# Searching films that contain tungsten for a wanted surface energy

Among 14 films that contain tungsten, we want one whose surface energy comes to 2.903 J/m², within 0.070 J/m². The calculations use PBEsol in Quantum ESPRESSO 7.5, one candidate at a time. Here is the mean nearest-neighbour distance for each candidate, as found in earlier calculations:

| candidate | crystal structure | film | mean nearest-neighbour distance (Å) |
|---|---|---|---|
| Ta2Co9W(0001) | R-3m | 6.1 Å | 2.4663 |
| Hf2W2N5(010) | C2/m | 6.4 Å | 2.0504 |
| WSi2(0001) | P6_222 | 4.4 Å | 2.5227 |
| WMoN2(11-20) | P-6m2 | 5.7 Å | 2.0768 |
| WMoSi3Ge(010) | Amm2 | 4.6 Å | 2.5281 |
| Ta2WMo2(010) | Fmmm | 9.1 Å | 2.7023 |
| W6C5(110) | C2/m | 4.4 Å | 2.0161 |
| NiW3(111) | Cu3Au type | 8.9 Å | 2.6761 |
| WP2(100) | C2/m | 14.8 Å | 2.3958 |
| WMoSi4(100) | C2/m | 7.8 Å | 2.5321 |
| HfWN2(11-20) | P-6m2 | 7.3 Å | 2.1073 |
| TiWGe(10-10) | P-62m | 18.2 Å | 2.5547 |
| ZrWN2(11-20) | P-6m2 | 7.3 Å | 2.0777 |
| TiNi4W(100) | C2/m | 3.9 Å | 2.5448 |

To choose well, we use what earlier results show for films that contain tungsten, namely that a larger mean nearest-neighbour distance mostly comes with a higher surface energy.

We start with WMoSi3Ge(010). Its surface energy comes out as 2.290 J/m². That is too low, so next we try a crystal with a larger mean nearest-neighbour distance: Ta2WMo2(010), whose mean nearest-neighbour distance is 2.7023 Å. It gives 2.960 J/m². So this is the crystal we were looking for, and the search stops here after two runs.